Which of 12 crystals that contain potassium has an effective electron mass of 0.47 mₑ, within 0.02 mₑ? The effective electron mass is calculated with PBEsol in FLEUR for one candidate at a time. The crystal structures were relaxed beforehand with r2SCAN. The band gap of each candidate is known from earlier calculations:

| candidate | band gap (eV) |
|---|---|
| KGeI3 (cubic perovskite) | 0.411 |
| KSbO3 (R-3) | 2.962 |
| KLaSn2O6 (P4/mmm) | 1.458 |
| KTaO3 (cubic perovskite) | 2.122 |
| KI (rock salt) | 3.791 |
| KSnP (P6_3mc) | 0.777 |
| KICl2 (R-3m) | 2.026 |
| KMgBi (P4/nmm) | 0.421 |
| K2BrCl (R-3m) | 4.440 |
| K2SiF6 (Fm-3m) | 7.588 |
| K3Sb (P6_3/mmc) | 0.395 |
| KTl2Bi3S6 (C2/m) | 0.789 |

Among crystals that contain potassium, a larger band gap mostly goes with a larger effective electron mass, according to earlier results. The search uses this.

The first candidate is K3Sb, with an effective electron mass of 0.10 mₑ.

The value is too low. KI, with a larger band gap of 3.791 eV, comes next and gives 0.33 mₑ.

That is too low. Next comes a crystal with a larger band gap: K2BrCl, at 4.440 eV. It gives 0.40 mₑ.

Below target. K2SiF6, whose band gap is larger at 7.588 eV, gives 0.56 mₑ.

The search ended without a match. The results so far and the search rule place the wanted band gap between 4.440 eV and 7.588 eV. No untried candidate falls in that range. The closest result was for K2BrCl, at 0.40 mₑ.